Candidates are calculated one after another until one has a maximum zone-centre phonon frequency without LO shift of 132.08 cm⁻¹, within 10.00 cm⁻¹. The pool holds 13 crystals of the WC type. The method is PBEsol in VASP 6.6.1. Earlier calculations give the volume per atom of each candidate. The table lists these values.

| candidate | volume per atom (Å³) |
|---|---|
| SnS | 23.23 |
| CuAg | 14.22 |
| RuSi | 13.08 |
| LiIr | 13.14 |
| CuRu | 12.65 |
| TaAl | 16.83 |
| AlCu | 13.27 |
| LiRh | 12.91 |
| WGe | 15.63 |
| LiMg | 20.95 |
| TaP | 15.50 |
| AgSn | 21.40 |
| WC | 10.32 |

For crystals of the WC type, the volume per atom and the maximum zone-centre phonon frequency without LO shift tend to move in opposite directions. A larger volume per atom usually means a lower maximum zone-centre phonon frequency without LO shift. The search uses this pattern.

The first candidate is TaP. Its maximum zone-centre phonon frequency without LO shift comes out as 367.42 cm⁻¹.

The target is lower. Hence SnS is tried, whose volume per atom is larger at 23.23 Å³. Its value is 128.54 cm⁻¹.

This result meets the target of 132.08 cm⁻¹. The search ends with this crystal.